At which biaxial strain in the (010) plane does the mean nearest-neighbour distance of TiTa5Ru6 (P2/m) come to 2.6403 Å, within 0.0030 Å? Calculations with PBE in VASP answer the question. Runs exist only at the following settings: -3, -2, -1 and 0 %.

The first run, at 0 %, gives 2.6553 Å. So far the result is too high. Because stretching a crystal usually moves its atoms apart, the next run uses -1 % and obtains 2.6382 Å. The target, 2.6403 Å, is reached within the tolerance, and the search stops.